### Screening crystals of space group C2/m by density

We look for a density of 5.1 g/cm³, within 0.2 g/cm³, among 10 crystals of space group C2/m. The candidates are calculated one after the other with PBEsol, run in the unnamed code.

The mean atomic mass is already known for every candidate. It is listed below.

```
candidate   mean atomic mass (u)
Cd4PbS5                    81.71
InAg3Bi2O6                 79.37
SnCS4                      43.16
TiAl4Mo                    41.96
Ca5SeS4                    40.76
Zr3Ti2NbN6                 45.53
Ti5Te2Se2                  72.50
CdPbS2                     95.93
CoNiSi4                    38.33
VW2Ge6                     94.93
```

In earlier results for crystals of space group C2/m, crystals with a higher mean atomic mass mostly show a higher density. The choice of candidate follows this trend. The first candidate is InAg3Bi2O6, which gives 7.8 g/cm³. That is too high, so next we pick a crystal with a lower mean atomic mass: Zr3Ti2NbN6, at 45.53 u. It gives 7.0 g/cm³. The value is above the target. We therefore choose CoNiSi4, which has a lower mean atomic mass of 38.33 u, and obtain 5.0 g/cm³. This is within the tolerance of the target, so this crystal is the one we were looking for.